**Finding the biaxial strain in the (100) plane that gives NbFePb2O6 (P4/mmm) the wanted volume per atom**

I want to know at which biaxial strain in the (100) plane the volume per atom of NbFePb2O6 (P4/mmm) comes to 12.25 Å³, within 0.03 Å³. To find out, I run PBEsol calculations in VASP. I can only run the calculation at the following settings: -1.5, -0.75, 0, +0.75 and +1.5 %.

The first run, at +1.5 %, gives 12.62 Å³.

My result is too high at this point. Since stretching a crystal usually gives it more volume, the next setting should be 0 %. It gives 12.36 Å³.

From the last two runs, a straight line suggests about -0.63 %. I take -0.75 %, the nearest available setting, which gives 12.24 Å³.

That meets the tolerance, and the search is complete.

To close, I list the runs described above in the table below, kept in the order in which I ran them.

| strain (%) | volume per atom (Å³) |
|---|---|
| 1.5 | 12.62 |
| 0 | 12.36 |
| -0.75 | 12.24 |